Adjusting the volume per atom of Sb2Se3 (Pnma) by biaxial strain in the (100) plane

Calculations with PET-OMat-S+D3(BJ) in UPET are carried out at several settings of biaxial strain in the (100) plane in order to determine where the volume per atom of Sb2Se3 (Pnma) reaches 25.971 Å³, within 0.040 Å³. The set of admissible settings is restricted to -4.5, -3, -1.5 and 0 %.

At 0 %, the starting point, the calculation returns 26.393 Å³.

The present value is too high. As stretching a crystal usually gives it more volume, the appropriate next setting is -3 %. The calculation at this setting gives 25.697 Å³.

A straight line through the last two runs reaches the target at about -1.8 %. The nearest available setting is -1.5 %, which gives 25.998 Å³.

With 25.998 Å³ at -1.5 %, the target is reached, and no further runs are required.